**Finding the biaxial strain in the (0001) plane at which BeO (wurtzite) reaches a given band gap**

At what biaxial strain in the (0001) plane does the band gap of BeO (wurtzite) reach 8.64 eV, within 0.01 eV? To be settled by r2SCAN calculations in VASP 6.6.1. We are restricted to -1.5, -1, -0.5 and 0 %. Any other setting cannot be run.

Began at 0 % and got 8.52 eV. A value below the target at the end of the range leaves only one direction open. The run with -0.5 % comes next and gives 8.64 eV. This is close enough to 8.64 eV, so the search ends here, after two runs.